Which biaxial strain in the (0001) plane brings the in-plane stress of CuAuSn2 (P-6m2) to -1.2 GPa, within 0.2 GPa? Calculations with PBE in VASP can answer this. Runs are possible at -1.6, -0.8, +0.8 and +1.6 % and at no other settings.

At -1.6 %, the calculation gives -2.2 GPa. Because more stretching needs more tensile stress, and the current value is too low, the appropriate next step is -0.8 %. The run there gives -1.1 GPa.

The result is within the tolerance, which ends the search after two runs. By interpolating the calculated results, the setting for exactly -1.2 GPa comes out at approximately -0.873 %.